### Selection from crystals of space group Cmmm by shear modulus

The task is to find, among 10 crystals of space group Cmmm, a crystal with a shear modulus of 104 GPa, within 2 GPa. Candidates are calculated one at a time with rigid-ion Morse in LAMMPS. For each candidate, the mean nearest-neighbour distance from previous calculations is given in the table below.

| candidate | mean nearest-neighbour distance (Å) |
|---|---|
| Ba2CaTi3O9 | 2.128 |
| Ba3Ti2SnO9 | 2.163 |
| GeSnO4 | 1.914 |
| Ba2CaSn3O9 | 2.205 |
| Sr3ZrSn2O9 | 2.203 |
| Zr2TiSiO8 | 1.896 |
| Zr3GeO8 | 1.987 |
| Mg3ZnO4 | 2.106 |
| SiGe2SnO8 | 1.883 |
| Ba2SrZr3O9 | 2.261 |

In earlier results for crystals of space group Cmmm, the shear modulus is mostly lower when the mean nearest-neighbour distance is larger. This relation is used to select the next candidate.

Candidate 1 is SiGe2SnO8, and the result is 149 GPa. The result is too high. The next candidate, Ba3Ti2SnO9, has a larger mean nearest-neighbour distance (2.163 Å) and gives 89 GPa. The linear estimate from the last two results is a mean nearest-neighbour distance of about 2.093 Å. Mg3ZnO4, with 2.106 Å, is the nearest remaining candidate. Its result is 104 GPa. The result agrees with the target of 104 GPa within the tolerance. The search ends with this crystal.